In5As4N (R3m): finding the shear strain between [0001] and [1-100] that gives the wanted mean nearest-neighbour distance

Using PBE in SIESTA 5.4.2, I searched for the shear strain between [0001] and [1-100] at which In5As4N (R3m) has a mean nearest-neighbour distance of 2.5334 Å, to within 0.0007 Å. The available runs cover 0, +2.25, +4.5 and +6.75 % and nothing in between.

At 0 % the result is 2.5412 Å. My first run used a setting at one end of the available range, and the value came out too high. That left only the settings on one side. I ran +4.5 % next, and it gave 2.5349 Å. That moved toward the target without reaching it. Next is +6.75 %, further on, which gives 2.5312 Å. No available setting hits the target of 2.5334 Å within the tolerance. It lies between the results of +4.5 % and +6.75 %, which are next to each other. Of these two, +4.5 % comes closest, giving 2.5349 Å. By a straight line between them, the target would be reached at about +5.4 %.